**Picking a crystal by work function from films that contain tellurium**

I go through 10 films that contain tellurium one by one, calculating the work function with PBE in the unnamed plane-wave code, until one is within 0.1 eV of 3.1 eV.

Earlier calculations give the following mean nearest-neighbour distance for the candidates:

```
candidate	crystal structure	film	mean nearest-neighbour distance (Å)
Ti2MnTe6(001)	–	8 Å, Ti at the surface	2.69
MnPtTe2(10-10)	P-3m1	11.1 Å	2.73
Zn2InTe3(001)	–	9 Å, Zn at the surface	2.86
LaScTe(100)	P4/nmm	8.9 Å	3.13
PdTe2(001)	Pa-3	10.2 Å	2.73
In2TeSe(110)	P4/mmm	9.2 Å	2.92
TeS2(001)	–	10 Å, S at the surface	2.58
CdSnTe3(11-20)	R3m	6.6 Å	2.81
InMo3Te3(0001)	P6_3/m	4.6 Å	2.73
B2Te5(100)	I4/m	4.0 Å	2.39
```

My choice follows earlier results for films that contain tellurium, in which a larger mean nearest-neighbour distance mostly came with a smaller work function. I start with TeS2(001): 6.3 eV. Above target, so I go to In2TeSe(110), with a larger mean nearest-neighbour distance of 2.92 Å, and get 4.3 eV. Drawing a straight line through the last two points, I expect the target near a mean nearest-neighbour distance of 3.12 Å. I take LaScTe(100) (3.13 Å) and get 3.1 eV. This is the crystal I was looking for, and the search ends after three runs.